Target: lattice parameter a of LaAlO3 (R-3c) equal to 5.3823 Å within 0.0010 Å, varying share of Al replaced by Ni. Method r2SCAN, code unnamed. There are no runs outside 0, 7.14, 12.5 and 25 %, so intermediate settings cannot be checked.

First run, at 0 %: 5.3683 Å. Too low at the extreme setting means the remaining settings are all on one side. The next run uses 7.14 % and returns 5.3763 Å. From a linear estimate the target lies at about 12.5 %, so next is 12.5 %, the closest available. It gives 5.3822 Å. The target was 5.3823 Å, and this result is within the tolerance, which ends the search.